Among 13 crystals of space group I-4 that contain selenium, a crystal with a mean nearest-neighbour distance of 2.4957 Å, within 0.0200 Å, was sought. Candidates were calculated one after another with PET-MAD-S 1.6 in UPET 0.3.1. The search made use of the mean atomic mass, known for every candidate, as listed in the following table.

| candidate | mean atomic mass (u) |
|---|---|
| CuAg2AsSe4 | 83.76 |
| ZnAlGaSe4 | 68.28 |
| Ga2HgSe4 | 93.70 |
| Cu2HgSnSe4 | 95.28 |
| TiZnCu2Se4 | 69.53 |
| CuAgHgSnSe4 | 100.83 |
| LiAl2AgSe4 | 60.58 |
| Au2GePbSe4 | 123.71 |
| K2CdSiSe4 | 66.82 |
| CdCu2SnSe4 | 84.26 |
| CaLa4HgSe8 | 102.01 |
| MgZnSnSe4 | 74.90 |
| La4MgHgSe8 | 100.88 |

In selecting candidates, I relied on the trend found earlier for crystals of space group I-4 that contain selenium: those with a higher mean atomic mass mostly showed a larger mean nearest-neighbour distance. The calculation for Ga2HgSe4, the first candidate, gave 2.4615 Å. To bring the value up, the search moved to a higher mean atomic mass: Cu2HgSnSe4, with 95.28 u, gave 2.4674 Å. Since the result was too low, the next candidate was chosen with a higher mean atomic mass. This was CuAgHgSnSe4 (100.83 u), which gave 2.4939 Å. It was thus the crystal the search had aimed at, and no further candidates were examined.